### Following the volume per atom of PdPtTe2Se2 (P3m1) as the strain along [11-20] under uniaxial stress changes, up to the target value

Here the task is to find which strain along [11-20] under uniaxial stress gives PdPtTe2Se2 (P3m1) a volume per atom of 21.810 Å³, within 0.008 Å³, and PBEsol calculations in VASP do the work. What we have to work with is a fixed set of settings, namely 0, +1, +2 and +3 %.

First we try 0 %. That gives 21.643 Å³. The value so far is too low, and since stretching a crystal usually gives it more volume, the next setting to try is +2 %, which gives 21.755 Å³. The linear estimate from the last two runs is about +3.0 %. We take +3 %, as close as we can get, which gives 21.812 Å³. That is close enough, and with three runs made the search is finished.